### Finding the pressure that gives LiInCuS3 (Imm2) a chosen volume per atom

The pressure is varied for LiInCuS3 (Imm2). The aim is a volume per atom of 17.145 Å³, with a tolerance of 0.080 Å³. UPET computes each run with PET-OMAD-S. We can run the calculation at 0, 1.5, 3, 4.5 and 6 GPa, and at no other setting.

We start at 0 GPa. The result is 18.340 Å³. The value so far is too high. We know that pressure lowers the volume per atom. The next setting is therefore 1.5 GPa. It gives 17.885 Å³. The linear estimate from the last two runs is about 3.9 GPa. We run the nearest setting, 4.5 GPa. The result is 17.122 Å³. The target of 17.145 Å³ is met within the tolerance. The search stops here.